## A screen of crystals that contain hafnium by formation energy

The target is a formation energy of -0.483 eV/atom, within 0.100 eV/atom. There are 9 crystals that contain hafnium to choose from. Candidates are calculated one by one, using r2SCAN in the unnamed plane-wave code.

Each candidate comes with a known mean atomic mass. The values are listed here.

```
candidate  structure  mean atomic mass (u)
ZrHf3Se8        P2/m                104.87
Hf3VN4          Pmmm                 80.31
HfMoC           P3m1                 95.48
Hf4Co7Ge6      Im-3m                 91.90
Ba2HfTiO6       Pmm2                 59.70
HfZnPd6       P4/mmm                110.30
HfTaMo4         Cmmm                123.87
HfTiNb2O8         Cm                 45.01
HfNbO4          Pmmn                 55.90
```

Among crystals that contain hafnium, a higher mean atomic mass mostly goes with a higher formation energy. Earlier results show this. We use it to pick the next candidate. HfTiNb2O8 is calculated first. The result is -3.118 eV/atom. That is too low. So the next crystal should have a higher mean atomic mass. The choice is HfMoC, with a mean atomic mass of 95.48 u. It gives -0.507 eV/atom. The search ends here. This crystal is the one sought.